Out of 11 crystals of three elements, we look for a crystal whose minimum direct gap comes to 4.83 eV, allowing 0.20 eV. Its minimum direct gap is computed candidate by candidate with r2SCAN in the unnamed code.

We already have the mean atomic mass for all candidates, and it is listed below.

```json
[
  {"candidate": "AlIn3N4 (Pm)", "mean atomic mass (u)": 53.43},
  {"candidate": "BeCd2Se3 (P3m1)", "mean atomic mass (u)": 78.46},
  {"candidate": "Al2AsP (P-4m2)", "mean atomic mass (u)": 39.96},
  {"candidate": "Ga4SbAs3 (Cm)", "mean atomic mass (u)": 78.18},
  {"candidate": "Ga4P3N (P-4m2)", "mean atomic mass (u)": 48.23},
  {"candidate": "Mg4ZnO5 (I4/m)", "mean atomic mass (u)": 24.26},
  {"candidate": "Si3GeO8 (Pmmm)", "mean atomic mass (u)": 23.74},
  {"candidate": "SrZrO3 (P6_3/mmc)", "mean atomic mass (u)": 45.37},
  {"candidate": "W3TeO12 (Pmm2)", "mean atomic mass (u)": 54.44},
  {"candidate": "MgCd4O5 (Cm)", "mean atomic mass (u)": 55.39},
  {"candidate": "Sr5TeSe4 (I4/m)", "mean atomic mass (u)": 88.16}
]
```

Among crystals of three elements, a higher mean atomic mass has mostly gone together with a smaller minimum direct gap in earlier results, and the search uses this to decide which candidate to try.

1. The first candidate is MgCd4O5, and its minimum direct gap comes out as 0.55 eV.
2. Because the last value is too low, the next candidate should have a lower mean atomic mass. Si3GeO8, at 23.74 u, is chosen and yields 4.95 eV.

Because this result meets the target of 4.83 eV within the tolerance, this crystal is the one the search was after.